The question here concerns Al4SbAs3 (Cm): for what share of As replaced by P is its lattice parameter b equal to 4.08 Å, within 0.01 Å? I address it with PET-OMat-S, as implemented in UPET 0.3.1. The available data are limited to the settings 0, 33.3, 66.7 and 100 %.

The first run, at 0 %, gives 4.14 Å. I began at one end of the range of settings, and the result there was too high. All remaining candidates lie on the opposite side, so the second run uses 66.7 %. It gives 4.05 Å. A linear estimate from the last two results places the target near 44 %. I therefore ran at 33.3 %, the closest setting available, which gives 4.10 Å. I have to conclude that none of the available settings is within the tolerance. The results for the neighbours 33.3 % and 66.7 % bracket the target of 4.08 Å. Of these, 33.3 % comes closest, giving 4.10 Å. A straight line through the two results would meet the target at roughly 47 %.